A target volume per atom among crystals of space group Cm

The task is to find which of 13 crystals of space group Cm has a volume per atom of 12.770 Å³, within 0.800 Å³. The volume per atom is calculated for one candidate at a time, with r2SCAN in VASP 6.6.1. The table below gives the mean atomic mass of each candidate, which is already known.

| candidate | mean atomic mass (u) |
|---|---|
| Ge2SnPb | 117.79 |
| HfCu2HgSeS3 | 85.17 |
| Al3SbAsP | 51.43 |
| Al2AsN | 35.72 |
| AlGa2In3Te6 | 106.37 |
| Mg2Zn3O5 | 32.47 |
| Ta2Nb2N5 | 68.64 |
| AlGaIn2Sb4 | 101.67 |
| AlGaIn2AsP3 | 61.77 |
| Mg4ZnCdO6 | 30.92 |
| Ta3Nb3As5P | 102.26 |
| Al2SiGeO7 | 24.24 |
| Si5Ge | 35.51 |

For crystals of space group Cm, earlier results indicate that the mean atomic mass and the volume per atom mostly rise together, with a higher mean atomic mass going with a larger volume per atom. We let this guide the search. We start with HfCu2HgSeS3 and obtain a volume per atom of 21.931 Å³. The value is too high. A lower mean atomic mass should help, so we take Al3SbAsP, whose mean atomic mass is 51.43 u, and obtain 24.065 Å³. Contrary to the rule of thumb, Al3SbAsP takes us further from the target. The mean atomic mass evidently does not decide everything, and we go on from here. Since the result is above the target, we turn to a crystal with a lower mean atomic mass, namely Mg4ZnCdO6 (30.92 u). It gives 12.511 Å³. This is the crystal we were looking for, so the search ends here after three runs.